# Target mean nearest-neighbour distance of HfTiGe2 (Amm2): scan in biaxial strain in the (001) plane

This section finds the biaxial strain in the (001) plane giving HfTiGe2 (Amm2) a mean nearest-neighbour distance of 2.650 Å, within 0.005 Å, using PET-OMAD-S calculations in UPET. The data set contains runs at 0, +1, +2 and +3 % and at no other settings.

At +1 %, the first calculation yields 2.660 Å.

The current value is too high. Since stretching a crystal usually moves its atoms apart, the next setting is 0 %, which gives 2.635 Å. No setting reaches the target. 0 % and +1 % are neighbouring settings whose results bracket 2.650 Å, but neither lies within the tolerance. The closest is +1 %, with 2.660 Å. Linear interpolation between the two results reaches 2.650 Å at about +0.6 %.